**Maximum zone-centre phonon frequency without LO shift across crystals with the cubic Laves structure**

Using LDA in SIESTA, candidates from 12 crystals with the cubic Laves structure are calculated one after the other until one has a maximum zone-centre phonon frequency without LO shift within 4.0 cm⁻¹ of 347.4 cm⁻¹.

Known mean nearest-neighbour distances of the candidates, taken from earlier calculations:

| candidate | mean nearest-neighbour distance (Å) |
|---|---|
| HfIr2 | 2.718 |
| ZnAu2 | 2.813 |
| Cu2Ag | 2.526 |
| NaAg2 | 2.897 |
| NaCu2 | 2.615 |
| TiV2 | 2.602 |
| SrRh2 | 2.829 |
| HfMo2 | 2.784 |
| TiZn2 | 2.595 |
| HfW2 | 2.801 |
| MgCu2 | 2.556 |
| ScAu2 | 2.852 |

Previous data on crystals with the cubic Laves structure link a larger mean nearest-neighbour distance to a lower maximum zone-centre phonon frequency without LO shift in most cases, and that steers which candidate comes next. NaCu2 is calculated first and gives 285.8 cm⁻¹. Too low. Next is Cu2Ag, which has a smaller mean nearest-neighbour distance (2.526 Å), giving 369.6 cm⁻¹. A linear estimate from the last two results places the target near a mean nearest-neighbour distance of 2.550 Å. The closest remaining candidate is MgCu2 (2.556 Å), which gives 344.2 cm⁻¹. This is the crystal we were looking for, so the search stops here.